At what biaxial strain in the (001) plane does the mean nearest-neighbour distance of GaSb (zinc blende) come to 2.661 Å? A result within 0.001 Å is accepted, and each run is made with PET-MAD-S 1.6+D3(BJ) in UPET 0.3.1. The settings at which a calculation may be performed are restricted to -1, 0, +1 and +2 %.

The search is begun at -1 %, where 2.634 Å is found. It is known that stretching a crystal usually moves its atoms apart. With the current value too low, the setting is therefore moved to +1 %, and 2.652 Å is obtained. If the last two points are joined by a straight line, the target is met at roughly +2.0 %. At +2 %, the nearest setting that can be used, the result is 2.661 Å. This is within the tolerance, and the search is ended.

For reference, every run is summarized below in the order of execution.

| strain (%) | mean nearest-neighbour distance (Å) |
|---|---|
| -1 | 2.634 |
| 1 | 2.652 |
| 2 | 2.661 |